The task is to find, among 11 crystals of space group I4/mmm that contain oxygen, one whose density is 4.754 g/cm³ within 0.200 g/cm³. Calculations use MACE-MPA-0 in MACE, one crystal at a time.

The table gives the known mean atomic mass for every candidate.

| candidate | mean atomic mass (u) |
|---|---|
| Ba4As2O | 102.17 |
| KNaLa2Sn4O12 | 50.34 |
| Mg2CrO4 | 23.51 |
| Bi2SeO2 | 105.79 |
| Li2Nb2CdO7 | 35.34 |
| La2MgO4 | 52.30 |
| K2Na2I2O | 56.28 |
| TiPb2O4 | 75.18 |
| Ca3Ru2O7 | 36.20 |
| Ba2SrCaTi4O12 | 39.29 |
| CsAgO | 85.59 |

The choice is guided by earlier results for crystals of space group I4/mmm that contain oxygen: where the mean atomic mass is higher, the density is mostly higher as well.

1. The first candidate is Bi2SeO2. Its density comes out at 9.214 g/cm³.
2. Too high. Next comes Ba2SrCaTi4O12, with a lower mean atomic mass of 39.29 u, giving 5.198 g/cm³.
3. The last two results, on a straight line, call for a mean atomic mass near 31.94 u. Li2Nb2CdO7 comes closest with 35.34 u and gives 4.761 g/cm³.

The match to 4.754 g/cm³ identifies this crystal as the one sought. Three runs were made in all.